Goal: find, among 11 crystals that contain scandium, one with a minimum direct gap of 1.32 eV (±0.10 eV). Each candidate is calculated in turn with PBEsol in VASP 6.6.1. Each candidate's formation energy, from earlier calculations:

| candidate | formation energy (eV/atom) |
|---|---|
| CsScCl4 (P4_2/nmc) | -2.08 |
| Sc3SbTe5Se (Cm) | -0.95 |
| YSc2Ga2N5 (R-3m) | -1.22 |
| ScAuSn2O6 (Pmm2) | -1.55 |
| LiScHf2O6 (Pmm2) | -3.20 |
| SrSc2B2O7 (R32) | -3.02 |
| K2ScCuI6 (Fm-3m) | -1.21 |
| ScPb2AsO6 (Fm-3m) | -1.92 |
| ScNiAs (half-Heusler) | -1.03 |
| Sc3AlInN5 (Imm2) | -1.41 |
| Sc2Ga3InN6 (P-3m1) | -0.73 |

Among crystals that contain scandium, those with a higher formation energy have mostly had a smaller minimum direct gap in earlier results. That guides which candidate to try.

SrSc2B2O7 goes first and gives a minimum direct gap of 4.56 eV. Above the target. A higher formation energy is tried with K2ScCuI6 (-1.21 eV/atom), which gives 1.70 eV. A linear estimate from the last two points gives a formation energy of about -0.97 eV/atom. Sc3SbTe5Se (-0.95 eV/atom) is nearest and gives 0.52 eV. Fell short. Next, ScNiAs, whose formation energy is lower at -1.03 eV/atom, gives 1.29 eV. This crystal fits, so the search stops.